Finding the pressure that gives ThRh2 (P6_3/mmc) its target lattice parameter c

We want the pressure at which the lattice parameter c of ThRh2 (P6_3/mmc) comes to 5.9035 Å, give or take 0.0050 Å. Calculations with r2SCAN+SOC in the unnamed code should tell us. The choice is restricted to the settings we can actually run, which are 0, 1.5, 3, 4.5 and 6 GPa.

Starting point: 0 GPa, which gives 5.9161 Å.
So far the result is too high. We know that pressure usually shortens the lattice parameters, so that points to 3 GPa as the next setting. It gives 5.8716 Å.
A linear estimate from the last two points puts the target near 0.8 GPa, so we run the closest setting, 1.5 GPa, and get 5.8933 Å.
Bottom line: no available setting meets the tolerance. The results for neighbours 0 GPa and 1.5 GPa sit on either side of 5.9035 Å. The nearer one is 1.5 GPa, at 5.8933 Å, and a straight-line fit between the two reaches the target at about 0.8 GPa.